At which strain along [010] under uniaxial stress does the uniaxial stress of Y2TaNbO8 (C2) come to −2.790 GPa? We accept results within 0.500 GPa. The calculations use PBE in GPAW 26.7.0. Only the following settings are possible for the runs: -3, -1.5, +1.5 and +3 %.

At +1.5 %, the first run gives 2.456 GPa.

It is known that more stretching needs more tensile stress. The current value is too high, so the next setting was −3 %. This run gave −6.104 GPa.

The last two runs give a linear estimate of about −1.3 %. The nearest available setting is −1.5 %. It gives −2.953 GPa.

That is close enough to the target of −2.790 GPa. The search stops here.

Every run from the steps above appears in the table below, with the first run at the top.

```
strain (%),uniaxial stress (GPa)
1.5,2.456
-3,-6.104
-1.5,-2.953
```